To see where the volume per atom of Zr2HfTiO8 (Pm) comes to 11.05 Å³ within 0.02 Å³, I varied the biaxial strain in the (100) plane and calculated each case with PBEsol in VASP. I can't choose the setting freely. The runs can be done at -2.25, -1.5, -0.75 and 0 % and at no other values.

At 0 %, the first result was 11.12 Å³. The last result was too high, and since stretching a crystal usually gives it more volume, -1.5 % was the sensible next setting. That run gave 10.89 Å³. A linear estimate from the two latest runs gives about -0.46 %. The nearest available setting is -0.75 %, and there the result was 11.00 Å³. I could not find a setting within the tolerance. The target, 11.05 Å³, lies between what I got for -0.75 % and for 0 %, which are next to each other in the list. -0.75 % is closer, with 11.00 Å³, and linear interpolation suggests the target would be reached near -0.44 %.